# Finding the wanted elastic constant C11 among crystals of three elements

The task is to find, among 11 crystals of three elements, one whose elastic constant C11 is 124.21 GPa, within 10.00 GPa. I calculate candidates one by one with PBE in CP2K.

The mean nearest-neighbour distance of each candidate is known from earlier calculations and appears in the table below.

| candidate | mean nearest-neighbour distance (Å) |
|---|---|
| LiZnP (half-Heusler) | 2.49 |
| LiPbN (P4_2/mmc) | 2.16 |
| LaAlO3 (R-3c) | 2.04 |
| Ti4C3N (Pm-3m) | 2.16 |
| In2AsP (R3m) | 2.62 |
| GePb2C (P-4m2) | 2.50 |
| ZrCoP (half-Heusler) | 2.47 |
| TiGa3N4 (Pm-3m) | 2.16 |
| In3AsN2 (I-4m2) | 2.31 |
| Pd8PI (P-4) | 2.42 |
| LiAsSe2 (R-3m) | 2.74 |

I let earlier results for crystals of three elements guide the choice. In those, the elastic constant C11 is mostly lower where the mean nearest-neighbour distance is larger.

My first calculation is for In2AsP and gives 95.10 GPa. The result falls short, so a crystal with a smaller mean nearest-neighbour distance comes next. For GePb2C (2.50 Å) I get 60.47 GPa. The value for GePb2C moves away from the target, which shows that the mean nearest-neighbour distance is not the whole story. Since the result lies below the target, I pick Pd8PI, whose mean nearest-neighbour distance is smaller at 2.42 Å. It gives 161.62 GPa. Going by a straight line through the last two results, the target lies near a mean nearest-neighbour distance of 2.45 Å. The closest remaining candidate is ZrCoP, at 2.47 Å, which gives 290.15 GPa. With ZrCoP, the result gets worse instead of better, so the mean nearest-neighbour distance does not settle everything. Since the result lies above the target, I pick LiZnP, whose mean nearest-neighbour distance is larger at 2.49 Å. It gives 125.56 GPa. This lies within the tolerance, so the search ends with this crystal after five runs.